WS2 (P6_3/mmc): setting the band gap by biaxial strain in the (0001) plane

Target: a band gap of 0.83 eV ± 0.02 eV for WS2 (P6_3/mmc), by adjusting the biaxial strain in the (0001) plane. Calculations: MS2, VASP 6.6.1. Structure relaxation was done earlier, with PBE+D3(BJ). Only the settings 0, +1.2, +2.4 and +3.6 % are available for runs.

The search begins at 0 %, with a result of 1.00 eV. +2.4 % is tried next and gives 0.82 eV. It was the only direction left, because the first run used an extreme setting and its value was too high.

This is within the tolerance, so the search ends. By interpolation, the setting for exactly 0.83 eV is about +2.27 %.